Screening crystals that contain indium for a target band gap

Question: which of 13 crystals that contain indium reaches a band gap of 1.581 eV, to within 0.100 eV? Candidates are run one after another with HSE06@PBE in GPAW 26.7.0. For the structures, we relied on a prior relaxation with PBE. For each candidate, the mean atomic mass is already available:

```
candidate	structure	mean atomic mass (u)
LiInO2	P-6m2	38
AlGaIn2As2P2	Cm	67
Al3GaIn2As6	Cm	69
AlGa3In2As6	C2	76
Ga7InAs3P5	Cm	61
GaInO3	Pna2_1	47
AlIn2BO6	R32	36
Al2Ga2InSb2As3	Cm	78
AlIn2SbP2	I-4m2	73
Cs2InAuCl6	Pmn2_1	79
Al5InP6	P31m	36
AlInP6O18	P1	24
Al5InAsP5	R3	40
```

The choice is guided by earlier results for crystals that contain indium, where the band gap is mostly smaller when the mean atomic mass is higher.

The first candidate is Al5InAsP5, with a band gap of 2.594 eV.

Too high. We move to a higher mean atomic mass and try GaInO3 (47 u), which gives 2.887 eV.

The rule of thumb fails for GaInO3, whose result is further from the target. So the mean atomic mass alone isn't enough, and the search continues. Since that is too high, we pick Ga7InAs3P5, whose mean atomic mass is higher at 61 u. Its result is 1.562 eV.

So this is the crystal we were looking for.